# Matching a wanted band gap within crystals that contain sulfur

Which of 14 crystals that contain sulfur has a band gap of 1.19 eV, within 0.03 eV? To find out, I calculated the band gap with HSE06@PBE in GPAW for one candidate after another. The geometries were relaxed with PBE+D3(BJ) in a separate step before I ran these calculations. I already had the mean atomic mass of each candidate. The list follows.

```
candidate           mean atomic mass (u)
In8Te2Se5S (P3m1)                 100.04
Hf3SeS5 (P3m1)                     86.08
W3MoSe4S4 (Pm)                     90.97
Mo2TeSeS2 (Pm)                     77.10
Sn4Se3S5 (Pm)                      72.67
AlGa2In3Se4S2 (Cm)                 74.24
Bi4Sb4Te5SeS6 (Pm)                111.61
Sb4Te3S3 (Cm)                      96.60
Bi3SbTe3Se2S (Cm)                 132.15
Ga4GeS8 (C2/m)                     46.77
GaInS2 (Pm)                        62.17
In4TeSeS2 (Cm)                     91.25
W4Se3S5 (P1)                       94.38
SiSnSe2S2 (P2/m)                   61.48
```

Among crystals that contain sulfur, the earlier calculations mostly pair a higher mean atomic mass with a smaller band gap. I applied this rule only to crystals that contain sulfur when choosing the next candidate.

I calculated AlGa2In3Se4S2 first. The result was 1.53 eV.

Too high. I picked Sb4Te3S3 next, with a higher mean atomic mass of 96.60 u, and obtained 0.54 eV.

Following a straight line through the last two results leads to a mean atomic mass of about 81.92 u. I ran Hf3SeS5, the nearest remaining candidate at 86.08 u, and obtained 1.26 eV.

From a linear estimate through the last two results, the target lies near a mean atomic mass of 87.10 u. The closest remaining candidate is W3MoSe4S4, at 90.97 u. It gave 1.19 eV.

Since this result is within the tolerance, I stopped here. This is the crystal the search was for.